The biaxial strain in the (001) plane required for a set minimum direct gap in Ba3HfSn2O9 (P4/mmm)

Problem: find the biaxial strain in the (001) plane for which the minimum direct gap of Ba3HfSn2O9 (P4/mmm) equals 1.74 eV within a tolerance of 0.01 eV. Calculations use PBE in VASP. Consider only -3, -2, -1 and 0 %, since runs at any other setting are not possible here.

Start with -3 %. The result is 1.83 eV.

At the outermost setting the value is too high. The remaining candidates all lie on one side, and the next is -2 %. This run gives 1.74 eV.

The value is accepted. In total, two runs were made.